# Choice of biaxial strain in its plane for a required band gap in ZrPtSe2S2 (single layer)

The band gap of ZrPtSe2S2 (single layer) depends on the biaxial strain in its plane. Target: 1.33 eV, tolerance 0.01 eV. Each run is an HSE06@PBE calculation in GPAW. All geometries come from a prior relaxation with r2SCAN. The calculations cover -0.75, 0, +0.75 and +1.5 %. No other settings are available.

Start at 0 %. Result: 1.25 eV. That is too low. One run does not show which way to go, so a second run is made at -0.75 %. It gives 1.20 eV.

The last two points, joined by a straight line, hit the target near +1.20 %. Next run: +1.5 %. Result: 1.33 eV. The result is close enough to 1.33 eV. The search ends here, after three runs.

For reference, each run is listed below in sequence.

```json
[
  {"strain (%)": 0, "band gap (eV)": 1.25},
  {"strain (%)": -0.75, "band gap (eV)": 1.20},
  {"strain (%)": 1.5, "band gap (eV)": 1.33}
]
```